I look among 11 crystals of four elements for one with a mean nearest-neighbour distance of 2.1561 Å, within 0.0400 Å. Each candidate is calculated separately with PBE in SIESTA 5.4.2. The mean atomic mass of each candidate is already known and listed below.

```
candidate    structure  mean atomic mass (u)
Sr2MgWO6         Fm-3m                  47.9
Ba2ScNbSe6       Fm-3m                  88.6
NbCrWSi6          I4mm                  55.3
SrCaNb2O6       P4/mmm                  41.0
Ca3CdPt3Pb        R-3m                 128.1
ZnNiAuPd         F-43m                 106.9
Ti3NiPd4Si8         Pm                  53.3
ZrTiSi2O8         P321                  26.9
Hg3PClO4         P2_13                  81.4
Hg4Te2SeS         P3m1                 146.1
YBiH2O4             Pm                  45.5
```

In earlier results for crystals of four elements, the mean atomic mass and the mean nearest-neighbour distance mostly rise together: a higher mean atomic mass usually means a larger mean nearest-neighbour distance. I let this guide the search.

I begin the search with Hg4Te2SeS and obtain 2.7350 Å. I need a lower value, so I go to a crystal with a lower mean atomic mass. For Ba2ScNbSe6, with 88.6 u, I get 2.8006 Å. Against the rule of thumb, Ba2ScNbSe6 takes me further from the target. The mean atomic mass alone does not decide the result, and I go on. I need a lower value, so I go to a crystal with a lower mean atomic mass. For ZrTiSi2O8, with 26.9 u, I get 1.7235 Å. By a straight line through the two latest results, the target should lie at a mean atomic mass near 51.7 u. The remaining crystal closest to this is Ti3NiPd4Si8 (53.3 u). Its result is 2.4459 Å. From a linear estimate through the last two results, I expect the target near a mean atomic mass of 42.7 u. The closest remaining candidate is SrCaNb2O6, at 41.0 u. It yields 2.1831 Å. This is the crystal I was after, which ends the search.